It is to be determined at which biaxial strain in its plane the minimum direct gap of HfS2 (single layer) is 2.465 eV, with a tolerance of 0.004 eV. r2SCAN calculations in GPAW are used for this. Only the settings -1.5, 0, +1.5 and +3 % are available for the runs.

A first run was made at -1.5 %, giving 2.385 eV. The first run was made at an end of the available range, and the value obtained was too low. Only settings on one side therefore remain, and +1.5 % is used next. A value of 2.446 eV is obtained. According to a straight line through the last two points, the target lies at about +2.4 %. A run at the nearest setting, +3 %, yielded 2.467 eV. The result lies within the tolerance of the target, and no further runs are made. In total, three runs were required.